# Search for the biaxial strain in the (0001) plane that gives Al3Ga5Se8 (P3m1) the wanted band gap

For Al3Ga5Se8 (P3m1), the biaxial strain in the (0001) plane was sought at which the calculated band gap equals 0.6 eV within 0.1 eV. All runs used PBE+D2 in ABINIT 10.8.3. Prior to computing the properties, each structure was relaxed with PBE+D3(BJ). Only the settings 0, +1, +2 and +3 % were accessible in the calculations.

The first run, at 0 %, gives 1.0 eV.
The first run was made at one end of the available range, and its result was too high. Only settings on one side of it therefore remain, and the next run uses +2 %, which gives 0.8 eV.
A further step in the same direction, to +3 %, gives 0.6 eV.
This lies within the tolerance, so the search ends here.